LuNi2B2C (I4/mmm): finding the share of Ni replaced by Fe that gives the wanted volume per atom

Goal: a volume per atom of 10.53 Å³ for LuNi2B2C (I4/mmm), within 0.01 Å³, by adjusting the share of Ni replaced by Fe. Calculations: PET-OMat-S, UPET 0.3.1. I have 0, 25, 50, 75 and 100 % to choose from when setting up runs, and nothing in between.

At 50 % the result is 10.67 Å³. The value is above the target. To see which direction lowers it, I ran 75 % next and got 10.69 Å³. That step went the wrong way, so I tried 0 %, on the other side. It gives 10.53 Å³. This meets the target of 10.53 Å³ within the tolerance, and I stopped after three runs.